## Finding the biaxial strain in the (001) plane that gives K6ZnCdH10 (I-42m) a chosen in-plane stress

The aim here is to find the biaxial strain in the (001) plane at which the in-plane stress of K6ZnCdH10 (I-42m) comes to 0.562 GPa, within 0.060 GPa. Each step is a PBEsol calculation run in VASP 6.6.1. Since calculations could be done at -2, -1, +1 and +2 % only, the question must be answered among these values.

At -1 %, the starting point, the result is -0.302 GPa. At present the result is too low. We know that more stretching needs more tensile stress, and this points towards +1 %. That setting gives 0.280 GPa. A straight line through the last two runs reaches the target at about +2.0 %. The nearest available setting is +2 %, which gives 0.537 GPa. Since this is within the tolerance of the target value, the search is complete after three runs.